Looking for the share of Sr replaced by Ca that gives SrO (rock salt) the wanted mean nearest-neighbour distance

At which share of Sr replaced by Ca does the mean nearest-neighbour distance of SrO (rock salt) come to 2.557 Å, give or take 0.008 Å? We answer this with r2SCAN+D4 runs in the unnamed plane-wave code. The available settings are limited to 0, 25, 50, 75 and 100 %, and the answer must be sought among these.

Starting point 100 %, result 2.392 Å.

First run was at the edge of the available settings, and the value fell short. That leaves only settings on one side to try. Running 50 % next: 2.491 Å.

From a straight line through the two latest results, the target should be near 17 %. At 25 %, the closest option, the result is 2.535 Å.

That moved toward the target but fell short, so a run further on at 0 % gives 2.574 Å.

No setting hits the target. 0 % and 25 % are neighbours and their results bracket 2.557 Å, yet both miss the tolerance. Best of the two is 0 % with 2.574 Å. Interpolating linearly, the target would be reached at about 11 %.